The aim is to find, among 11 crystals that contain gallium, one with a maximum atomic spin moment of 0.81 μB within 0.10 μB. Candidates are calculated one by one using r2SCAN in VASP 6.6.1.

For reference, the table below lists the mean nearest-neighbour distance of every candidate, taken from earlier calculations.

| candidate | structure | mean nearest-neighbour distance (Å) |
|---|---|---|
| La2GaRuO6 | I4/m | 2.07 |
| HfGa2Cu2SnO8 | Imm2 | 2.00 |
| TiGa5Fe2 | I4/mmm | 2.63 |
| GaFeCo2 | Heusler | 2.45 |
| GaFe3 | Fm-3m | 2.51 |
| TiMn2Ga5 | I4/mmm | 2.62 |
| MnGa4 | Im-3m | 2.40 |
| GaInCuO4 | R3m | 1.97 |
| Ga4CoIr3 | Im-3m | 2.60 |
| TiCr2Ga5 | I4/mmm | 2.64 |
| Ca2GaOsO6 | Fm-3m | 2.09 |

The search draws on a trend seen in earlier results for crystals that contain gallium, where a larger mean nearest-neighbour distance mostly comes with a larger maximum atomic spin moment. First, HfGa2Cu2SnO8 is calculated, giving 0.20 μB. Too low. The next choice is Ca2GaOsO6, whose mean nearest-neighbour distance of 2.09 Å is larger, and it yields 2.09 μB. A straight line through the last two results puts the target at a mean nearest-neighbour distance of about 2.03 Å. Of the remaining candidates, La2GaRuO6 comes closest (2.07 Å), and it gives 0.78 μB. That matches the target within the tolerance, and the search stops.